Among 9 crystals with the Heusler structure that contain silicon, we are looking for one with a maximum atomic spin moment of 3.01 μB, within 0.06 μB. We compute the maximum atomic spin moment for one crystal after another, using r2SCAN in VASP.

Each candidate's density of states near the Fermi level is already known from earlier calculations, and the table collects them:

| candidate | DOS within 0.2 eV of the Fermi level (states/eV per atom) |
|---|---|
| MnNi2Si | 0.5 |
| Zn2FeSi | 0.6 |
| Mn2FeSi | 0.4 |
| FeRu2Si | 0.5 |
| FeNi2Si | 0.5 |
| MnAg2Si | 0.2 |
| MnCo2Si | 0.3 |
| MnFe2Si | 0.9 |
| CoNi2Si | 1.3 |

To choose the next candidate, we lean on earlier results for crystals with the Heusler structure that contain silicon, which show that those with a higher density of states near the Fermi level mostly have a smaller maximum atomic spin moment. Starting with MnCo2Si, the maximum atomic spin moment is 3.17 μB. Too high. Mn2FeSi, whose density of states near the Fermi level is 0.4 states/eV per atom, is higher in density of states near the Fermi level and gives 3.04 μB. This is the one, so we stop the search here.